The aim is to find the strain along [0001] under uniaxial stress at which GeSn5 (P3m1) has a mean nearest-neighbour distance of 2.7124 Å, to within 0.0007 Å. Calculations were carried out with GFN1-xTB in tblite. The setting may take the values -4.5, -3, -1.5 and 0 % and no others.

The first run, at −1.5 %, gives 2.7112 Å.

The result up to this point is too low. Given that stretching a crystal usually moves its atoms apart, the setting 0 % is taken next, and it gives 2.7146 Å.

Neither −1.5 % nor 0 %, the two neighbouring settings whose results enclose 2.7124 Å, comes within the tolerance. The nearer result belongs to −1.5 % and amounts to 2.7112 Å. A linear estimate between the two points gives about −1.0 % for the target.